Identifying a crystal with the required band gap among crystals that contain cadmium

From a set of 10 crystals that contain cadmium, a crystal with a band gap of 4.5 eV is sought, with a tolerance of 0.1 eV. The band gap is computed for one candidate at a time using PBEsol0 in VASP 6.6.1. The atomic positions and cell parameters were fixed at the result of a preceding relaxation with PBEsol.

The mean atomic mass is already known for each candidate and is listed in the following table.

```
candidate   structure  mean atomic mass (u)
MnCdSe2            Cm                  81.3
ZnCd2Te3        I-4m2                 112.2
Cd3HgTe3Se        R3m                 124.9
ZnCdSeS           R3m                  72.2
Cd2TeSe          P3m1                 107.8
ZnCdO2           P3m1                  52.4
TaVCdO6           P-1                  48.9
BeCdSeS           R3m                  58.1
Cd2GeSnO6          R3                  51.2
CdAg2GeSe4      I-42m                  89.6
```

In earlier results for crystals that contain cadmium, those with a higher mean atomic mass have mostly shown a smaller band gap. The search makes use of this relation when selecting candidates.

For ZnCdO2, the first crystal considered, the calculation gives 2.1 eV.

Since the result falls short of the target, the next candidate should have a lower mean atomic mass. TaVCdO6, at 48.9 u, is selected and yields 4.4 eV.

This crystal is therefore the one sought, and the search ends after two runs.